### Selection from films that contain gallium by ionisation energy

To identify which of 10 films that contain gallium reaches an ionisation energy of 5.776 eV within 0.040 eV, the ionisation energy is calculated candidate by candidate with LAK as implemented in VASP 6.6.1. The calculations were carried out on structures that had already been relaxed with PBEsol. For each candidate, the band gap obtained in earlier calculations is given in the table below.

| candidate | crystal structure | film | band gap (eV) |
|---|---|---|---|
| GaAlN2(11-20) | P3m1 | 9.4 Å | 2.896 |
| Al2GaInP4(010) | Cm | 3.9 Å | 2.509 |
| AlGa2N3(010) | Immm | 8.3 Å | 1.704 |
| GaInAs2(100) | Pmn2_1 | 8.3 Å | 1.566 |
| GaIn4As2P3(11-20) | R3m | 8.3 Å | 1.685 |
| AlGaO3(11-20) | R3c | 9.8 Å | 2.901 |
| AlGaSbAs(11-20) | P3m1 | 4.2 Å | 1.898 |
| GaIn4SbAs4(11-20) | R3m | 8.6 Å | 1.323 |
| Al2Ga2P3Cl3(100) | – | 10 Å, P at the surface | 1.948 |
| Ga5Sb2As2P(11-20) | R3m | 8.2 Å | 1.158 |

The choice of candidates was guided by earlier results for films that contain gallium, according to which those with a larger band gap mostly show a higher ionisation energy.

The search is begun with Ga5Sb2As2P(11-20), giving 5.021 eV.

The value is too low, and AlGa2N3(010), having a larger band gap of 1.704 eV, is therefore examined. It gives 4.673 eV.

The result for AlGa2N3(010) moved away from the target, contrary to the rule of thumb, so the band gap alone does not decide the outcome. The search is nevertheless continued. To raise the result, a crystal with a larger band gap is selected: Al2GaInP4(010) (2.509 eV). Its calculation yields 6.106 eV.

To lower the result, a crystal with a smaller band gap is selected: Al2Ga2P3Cl3(100) (1.948 eV). Its calculation yields 5.793 eV.

This crystal meets the target within the tolerance and is thus the one being looked for.